The biaxial strain in the (001) plane at which the density of Fe (bcc) reaches 8.96 g/cm³, within 0.01 g/cm³, is sought here by calculations with LDA in VASP. The settings considered here are restricted to -1.6, -0.8, 0, +0.8 and +1.6 %.

A first calculation at 0 % gives 8.90 g/cm³. It is known that stretching a crystal usually lowers its density. With the current value too low, the calculation was therefore repeated at -0.8 %, which yielded 8.96 g/cm³. The result is therefore sufficiently close to the target of 8.96 g/cm³, and no further runs were needed.